Selection of a crystal by defect formation energy from zinc vacancies

One candidate at a time, PBE calculations in VASP 6.6.1 give the defect formation energy of 10 zinc vacancies, until one reaches 2.27 eV within 0.20 eV.

Each candidate's outward shift of the neighbours, as obtained in earlier calculations, is given in the table.

\begin{tabular}{lrrr}
\hline
candidate & crystal structure & defect & mean outward shift of neighbours (Å) \\
\hline
Mg3Zn2CdO6 & P3m1 & Zn vacancy (site 2 of 2), cell of 35 atoms & 0.39 \\
Zn3Ni2Si & Fd-3m & Zn vacancy, cell of 23 atoms & -0.04 \\
Zn3TeSeS & P3m1 & Zn vacancy (next to 4 Te), cell of 35 atoms & -0.26 \\
MgZn3O4 & P3m1 & Zn vacancy (site 1 of 3), cell of 31 atoms & 0.19 \\
ZnSiO3 & Imm2 & Zn vacancy, cell of 29 atoms & 0.10 \\
Zn4CdSeS4 & Imm2 & Zn vacancy (site 2 of 4), cell of 29 atoms & 0.02 \\
Zn5CdO6 & P3m1 & Zn vacancy (site 2 of 5), cell of 35 atoms & 0.29 \\
Zn2Cd3HgSe6 & P3m1 & Zn vacancy (site 1 of 2), cell of 35 atoms & 0.00 \\
Mg2Zn5O7 & R3m & Zn vacancy (site 3 of 5), cell of 41 atoms & 0.24 \\
Mg5Zn2O7 & C2/m & Zn vacancy, cell of 27 atoms & 0.12 \\
\hline
\end{tabular}

Earlier results for zinc vacancies show that those with a larger outward shift of the neighbours mostly have a higher defect formation energy, which guides the choice.

The defect formation energy of the Zn vacancy in Mg2Zn5O7, the first candidate, comes out as 5.33 eV. To lower the result, the Zn vacancy in Zn3Ni2Si is chosen for its smaller outward shift of the neighbours of −0.04 Å. It gives 1.21 eV. By a straight line through the two latest results, the target lies near an outward shift of the neighbours of 0.03 Å. The Zn vacancy in Zn4CdSeS4, at 0.02 Å, is nearest and gives 4.02 eV. A straight line through the last two results puts the target at an outward shift of the neighbours of about −0.02 Å. Of those left, the Zn vacancy in Zn2Cd3HgSe6 comes nearest (0.00 Å) and gives 3.00 eV. No untried candidate has an outward shift of the neighbours between −0.04 Å and 0.00 Å, the interval that the results and the search rule give for a target of 2.27 eV. The search therefore stops here. The nearest value was 3.00 eV, for the Zn vacancy in Zn2Cd3HgSe6.